Finding the share of Se replaced by Sb that gives MoSeS (R3m) a wanted lattice parameter c

At which share of Se replaced by Sb does the lattice parameter c of MoSeS (R3m) reach 18.45 Å, within 0.02 Å? This is answered with PBE+D3(BJ) calculations in VASP 6.6.1. The available settings are 0, 8.33, 14.29 and 25 %. Runs at other values are not possible.

A first calculation at 25 % gives 18.15 Å. First run: extreme setting, value too low. Only the settings on one side remain, so 8.33 % comes next. Result: 18.26 Å.

The last step went the right way but not far enough, so the next run is at 0 %, further on. It gives 18.46 Å. This is within the tolerance, so the search stops here.